The aim is to find which of 10 crystals that contain tantalum has a minimum optical phonon frequency of 95.2 cm⁻¹ within 3.0 cm⁻¹. Calculations with AM05 in VASP 6.6.1 treat the candidates one after the other.

Earlier calculations provide the mean nearest-neighbour distance of each candidate, listed in the following table.

\begin{tabular}{lr}
\hline
candidate & mean nearest-neighbour distance (Å) \\
\hline
TiTaMo2 (P4mm) & 2.712 \\
TiTaNb2 (P4mm) & 2.819 \\
TaNbRu2 (P4/mmm) & 2.692 \\
TiTaAlW (F-43m) & 2.746 \\
TaNi2Si2 (I4/mmm) & 2.332 \\
TiTaW2 (P4mm) & 2.722 \\
ScTa (P4/mmm) & 2.853 \\
TiTaRu2 (P4/mmm) & 2.655 \\
HfTa (P4/mmm) & 2.897 \\
TaNb (P4/mmm) & 2.736 \\
\hline
\end{tabular}

The choice of candidates follows a trend seen in earlier results for crystals that contain tantalum. In these, a larger mean nearest-neighbour distance usually comes with a lower minimum optical phonon frequency.

For ScTa, the first candidate, the calculation gives 36.2 cm⁻¹.

To bring the value up, we move to TiTaRu2, which has a smaller mean nearest-neighbour distance (2.655 Å). Its result is 130.8 cm⁻¹.

From a straight line through the two most recent results, the target corresponds to a mean nearest-neighbour distance of about 2.730 Å. The closest remaining crystal is TaNb (2.736 Å), with a result of 120.4 cm⁻¹.

To bring the value down, we move to TiTaNb2, which has a larger mean nearest-neighbour distance (2.819 Å). Its result is 96.6 cm⁻¹.

The crystal thus meets the target of 95.2 cm⁻¹, and no further candidate is needed.